# The in-plane stress of WSiGe (I4mm) as a function of biaxial strain in the (001) plane

This section reports on a search for the biaxial strain in the (001) plane at which WSiGe (I4mm) attains an in-plane stress of 11.350 GPa, with a tolerance of 1.000 GPa. All runs use PET-MAD-S 1.6 in UPET. Only the settings -3, -1.5, +1.5 and +3 % are open to calculation in the present work.

The initial run was made at -1.5 % and produced -6.590 GPa. Because more stretching needs more tensile stress, a value that is too low indicates which side of the range to pursue. The run at +3 % was chosen on that basis and yields 11.006 GPa. This lies within the tolerance of the target, and the search is concluded after two runs.